**Matching a given defect formation energy among rhodium vacancies**

Calculations with PBEsol in GPAW are used to identify, among 12 rhodium vacancies, a crystal with a defect formation energy of 2.98 eV, within 0.10 eV. Candidates are taken one at a time.

Earlier calculations give the following values of maximum shift of a host atom for the candidates.

| candidate | crystal structure | defect | max. shift of a host atom (Å) |
|---|---|---|---|
| Li4RhH4 | I4/m | Rh vacancy, cell of 35 atoms | 0.41 |
| RhTe2 | Pa-3 | Rh vacancy, cell of 23 atoms | 0.07 |
| Al5Rh | Amm2 | Rh vacancy, cell of 35 atoms | 0.21 |
| Rh3Si2 | P-3m1 | Rh vacancy (11-fold site), cell of 29 atoms | 0.22 |
| Rh | hcp | Rh vacancy, cell of 35 atoms | 0.05 |
| Li2GaRh | F-43m | Rh vacancy, cell of 31 atoms | 0.21 |
| RhB | NiAs type | Rh vacancy, cell of 31 atoms | 0.07 |
| RhMo | R-3m | Rh vacancy, −1% biaxial strain in the (0001) plane, cell of 31 atoms | 0.03 |
| Nb3Rh | Pm-3n | Rh vacancy, cell of 31 atoms | 0.02 |
| RhTe | NiAs type | Rh vacancy, cell of 31 atoms | 0.14 |
| AlRh3 | P6_3/mmc | Rh vacancy, cell of 23 atoms | 0.05 |
| ScRh | CsCl type | Rh vacancy, cell of 31 atoms | 0.04 |

In selecting candidates, use was made of the observation that rhodium vacancies with a larger maximum shift of a host atom mostly have a lower defect formation energy, according to earlier results. The first candidate is the Rh vacancy in AlRh3, with a calculated defect formation energy of 1.75 eV. The result lies below the target, so the Rh vacancy in Nb3Rh, whose maximum shift of a host atom is smaller at 0.02 Å, is calculated next. It yields 4.58 eV. A straight line through the last two results puts the target at a maximum shift of a host atom of about 0.04 Å. Of the remaining candidates, the Rh vacancy in ScRh comes nearest, with 0.04 Å, and gives 2.44 eV. This result is too low, so a crystal with a smaller maximum shift of a host atom is taken next: the Rh vacancy in RhMo, with 0.03 Å. It gives 3.02 eV. This crystal is therefore the one sought.